Using UPET with PET-OMat-S, runs for Ba2TiPbO6 (P4/mmm) at different values of pressure are made until the lattice parameter c comes within 0.0100 Å of 8.0904 Å. Runs can be done at 0, 4, 8 and 16 GPa only.

The search starts at 0 GPa, which gives 8.3632 Å. Because pressure usually shortens the lattice parameters, a value that is too high means stepping toward 8 GPa. Result: 8.2044 Å.

Fitting a straight line to the last pair of runs points to about 13.7 GPa. At 16 GPa, the nearest setting on offer, the result is 8.0869 Å. That is within tolerance, so the search stops here.